# Tuning the mean nearest-neighbour distance of InN (zinc blende) through the shear strain between [110] and [001]

The aim of this part of the work was to locate the shear strain between [110] and [001] for which the mean nearest-neighbour distance of InN (zinc blende) equals 2.1449 Å within a tolerance of 0.0008 Å. The calculations were carried out with HSE06 in the unnamed code. Since runs are possible only at 0, +2.25, +4.5 and +6.75 %, the answer is restricted to these values.

The search started from +2.25 %, which gives a value of 2.1497 Å. As this exceeds the target and the direction of the dependence was not yet known, we made a second run at +6.75 % and obtained 2.1405 Å. A straight line through the last two results reaches the target at about +4.6 %. The nearest available setting is +4.5 %, which gives 2.1449 Å. The result is thus within the tolerance, and the search concluded after three runs in total.

A complete record of the runs discussed above is given in the table that follows, in the order of their execution.

| strain (%) | mean nearest-neighbour distance (Å) |
|---|---|
| 2.25 | 2.1497 |
| 6.75 | 2.1405 |
| 4.5 | 2.1449 |